Calculations with PBEsol in GPAW were run to find the biaxial strain in its plane that brings the film height of ScGe2SbSe5 (single layer) to 13.218 Å, within 0.020 Å. For this search, the permitted settings are -2, -1, 0, +1 and +2 % and no others.

A first run at +1 % results in 12.839 Å. One run leaves the direction open, and the value is too low. The second run, at 0 %, gives 12.962 Å. According to a straight line through the last two runs, about -2.1 % should meet the target. The run at -2 %, the closest setting, gives 13.209 Å. Since the result falls within the tolerance of the target, the search ends.